A Debye temperature of 396.1 K, within 7.0 K, is sought among 10 crystals of two elements. Candidates are calculated one after another with PBEsol in VASP.

The following table shows the mean nearest-neighbour distance for each candidate, taken from earlier calculations.

\begin{tabular}{lrr}
\hline
candidate & structure & mean nearest-neighbour distance (Å) \\
\hline
ZrOs & CsCl type & 2.81 \\
GeTe & R3m & 2.83 \\
Nb3Ag & Fm-3m & 2.82 \\
Ti3Ga & P6\_3/mmc & 2.76 \\
Ta2Ag3 & I4/mmm & 2.82 \\
ZnNi & P4/mmm & 2.48 \\
Li2Te & antifluorite & 2.79 \\
Ir7Sb & Fm-3m & 2.75 \\
W3Mo & P4/mmm & 2.73 \\
SrCa & Pmma & 3.97 \\
\hline
\end{tabular}

In crystals of two elements, the mean nearest-neighbour distance and the Debye temperature mostly move in opposite directions, as earlier results show. Those with a larger mean nearest-neighbour distance thus tend to have a lower Debye temperature. This guided the search.

The first candidate is ZnNi. Its Debye temperature is 419.6 K.

This exceeds the target. W3Mo is chosen next, since its mean nearest-neighbour distance of 2.73 Å is larger. The result is 391.7 K.

This crystal is therefore the one sought.